We ask at which pressure the mean nearest-neighbour distance of ZrSiO4 (I4_1/amd) reaches 1.650 Å, within 0.002 Å, and answer this with rigid-ion Morse calculations in LAMMPS. Runs are available at 0, 5, 10 and 20 GPa and at no other settings.

Our first calculation was done at 0 GPa. It yields 1.682 Å. The value so far is too high. Since pressure usually brings the atoms closer together, the next run moved to 10 GPa, which gave 1.665 Å.

From a straight line through the last pair of results, the target should be reached near 18.8 GPa. The nearest setting available to us is 20 GPa, and it yields 1.649 Å. This is close enough to 1.650 Å to satisfy the tolerance, and the search stops at this point.